Among 12 crystals that contain oxygen, one with a shear modulus of 63 GPa, within 3 GPa, is sought. The shear modulus is obtained with MACE-MPA-0 in MACE, one candidate per run.

The formation energy of each candidate is known from earlier calculations and is listed below.

```
candidate	formation energy (eV/atom)
TiCdSO2 (P4/mmm)	-1.804
ZrNbPb2O6 (P4mm)	-2.338
Zr2GeSnO8 (Cmm2)	-2.572
BaAu2SnO4 (P-3m1)	-1.115
TiRu2BiO6 (R3)	-1.537
K2TaBiO6 (Fm-3m)	-2.027
NaLi3Cu4O4 (Imm2)	-1.198
La2ScAlO6 (Fm-3m)	-3.497
ScGaCu2O4 (P-3m1)	-1.967
LuTaO4 (P1)	-3.409
BaTiSO2 (P4/mmm)	-2.487
TiNbO4 (Pca2_1)	-2.898
```

The candidates are crystals that contain oxygen. For such crystals that contain oxygen, earlier results link a higher formation energy with a lower shear modulus in most cases. The choice relies on this link.

For the first candidate, ScGaCu2O4, the shear modulus comes out as 46 GPa. The result is too low, so the next candidate has a lower formation energy: BaTiSO2, at -2.487 eV/atom. It gives 62 GPa. This is within the tolerance. The search ends after two runs with this crystal.